This section determines the pressure at which NbNiSi (half-Heusler) attains a density of 6.79 g/cm³, with a tolerance of 0.01 g/cm³. All runs use revTPSS in VASP. The settings open to calculation are 0, 1.5, 3, 4.5 and 6 GPa.

The search starts at 6 GPa, where the value is 6.94 g/cm³. The value so far is too high. It is known that pressure raises the density. The next setting is therefore 4.5 GPa, on the side this points to. It gives 6.89 g/cm³.

A linear estimate from the last two runs puts the target near 1.5 GPa. We run at 1.5 GPa, the closest available setting, and obtain 6.79 g/cm³. With this result the target is met within the tolerance. In total the search took three runs.